Finding the pressure that gives Ta3AlCo8 (R3m) the maximum atomic spin moment we want

We run VASP 6.6.1 with PBE on Ta3AlCo8 (R3m) and change the pressure until the maximum atomic spin moment lands on 0.28 μB, within 0.02 μB. Here the calculations cover 0, 5, 10 and 15 GPa and no other settings.

We start at 0 GPa and get 0.44 μB. Starting at an end of the range, we get a value that is too high. That leaves one direction to search in. 10 GPa comes next and gives 0.31 μB. We're heading the right way and need to go further, so we run 15 GPa and get 0.23 μB. We end up stuck between 10 GPa and 15 GPa. They are neighbours, and 0.28 μB lies between their results, yet neither is within the tolerance. 10 GPa comes closest with 0.31 μB. A straight line between the two puts the target at roughly 11.9 GPa.

The table below lists every run from above, in the order we ran them.

```
pressure (GPa),max. spin moment of an atom (μB)
0,0.44
10,0.31
15,0.23
```